**How the volume per atom of MgZn (CsCl type) depends on pressure**

The question is at which pressure the volume per atom of MgZn (CsCl type) reaches 15.986 Å³, within 0.090 Å³. I answered it with PBEsol calculations in VASP 6.6.1. Any run would have to use one of 0, 2.5, 5 and 7.5 GPa.

The first run, at 0 GPa, gives 17.254 Å³. The current value is too high. The relevant fact here is that pressure lowers the volume per atom. Following it, the next setting is 2.5 GPa. That run gives 16.558 Å³. From the last two runs, a linear estimate gives about 4.6 GPa. The closest available choice is 5 GPa. The result there is 16.005 Å³. That result meets the target within the tolerance. No further runs are needed.